Our task is to find the biaxial strain in the (0001) plane for which the volume per atom of Al3Ga3AsP5 (P3m1) comes to 20.982 Å³, allowing a deviation of 0.020 Å³. The calculations are done with PET-OMat-S+D3(BJ) in UPET. The calculations can only be run at the following settings: -0.5, 0, +0.5 and +1 %.

A first run at 0 % returns 20.649 Å³. The result so far is too low. Since stretching a crystal usually gives it more volume, the next setting should lie on the side that corrects this, so we ran +1 %, which gave 20.979 Å³. This result meets the target within the tolerance, so we stopped the search at this point.